The aim is to find, among 10 crystals that contain ruthenium, one whose density is 12.6 g/cm³ to within 0.4 g/cm³. Each candidate is calculated in turn with PBEsol, using Quantum ESPRESSO 7.5. The following table gives the known mean atomic mass of each candidate.

```
candidate          mean atomic mass (u)
Ru2P3 (P6_3/mmc)                     59
Sr2RuH6 (Fm-3m)                      31
Co3Ru2Si10 (R-3m)                    44
CaRu2Ge2 (I4/mmm)                    77
RhRu9 (P-6m2)                       101
NbRuCN (R3m)                         55
Pt5Rh2Ru7 (P3m1)                    135
RuMoN (P4/nmm)                       70
Ru3W (Cu3Au type)                   122
TaNbRu2 (P2/m)                      119
```

In earlier results for crystals that contain ruthenium, the ones whose mean atomic mass is higher mostly have a density that is higher, so the mean atomic mass is a useful guide here.

Our first calculation is for Ru3W and gives 14.6 g/cm³.

Being too high, this points towards a lower mean atomic mass. The candidate RhRu9, with a mean atomic mass of 101 u, gives 12.6 g/cm³.

That matches the target of 12.6 g/cm³, and the search ends after two runs.